### Finding the biaxial strain in the (0001) plane that gives Ga6AsP2N3 (P3m1) the wanted strain normal to the plane

Question: at which biaxial strain in the (0001) plane does Ga6AsP2N3 (P3m1) reach a strain normal to the plane of -0.66 %, to within 0.10 %? The answer comes from PET-OMat-S calculations run in UPET 0.3.1. The available runs cover -2.4, -1.2, +1.2 and +2.4 %, and nothing in between or beyond.

Starting at +2.4 %, we get -1.18 %. The value so far is too low. Since a crystal that is stretched in a plane usually gets thinner across it, the next setting to try is -1.2 %, which gives 0.63 %. The last two points, joined by a straight line, hit the target at about +1.4 %. At +1.2 %, the nearest setting on offer, the result is -0.61 %. That is within the tolerance, so the search stops here.